## Band gap of SiC (P6_3mc) as a function of biaxial strain in the (11-20) plane

This section determines the biaxial strain in the (11-20) plane at which the band gap of SiC (P6_3mc) reaches 1.864 eV, within 0.020 eV. The question is answered by calculations with PBEsol in VASP. Results can be obtained at 0, +0.8, +1.6 and +2.4 %, and at no other settings.

The first run, at 0 %, gives 1.906 eV.

At the limit of the range the value obtained was higher than required. The search therefore moves inward to +1.6 %, for which the calculation gives 1.730 eV.

With the target bracketed by the runs at 0 % and +1.6 %, an intermediate setting of +0.8 % is tried, giving 1.815 eV.

Between the neighbouring settings 0 % and +0.8 % the computed value passes through the target of 1.864 eV, but neither calculation comes within the tolerance. The best available result is that of 0 %, at 1.906 eV, while a linear estimate between the two places the target near +0.37 %.